## Which biaxial strain in the (001) plane gives Si2GeO6 (C2) the wanted density

The aim is to find the biaxial strain in the (001) plane at which the density of Si2GeO6 (C2) comes to 2.96 g/cm³, within 0.01 g/cm³, using PBE calculations in VASP. The accessible settings are limited to 0, +0.8, +1.6 and +2.4 %, and no intermediate values can be run.

The search starts at +0.8 %, which gives 3.00 g/cm³.

Physically, stretching a crystal usually lowers its density. The value so far being too high, the next run uses +1.6 % and produces 2.96 g/cm³. This is within the tolerance of the target, and the search ends.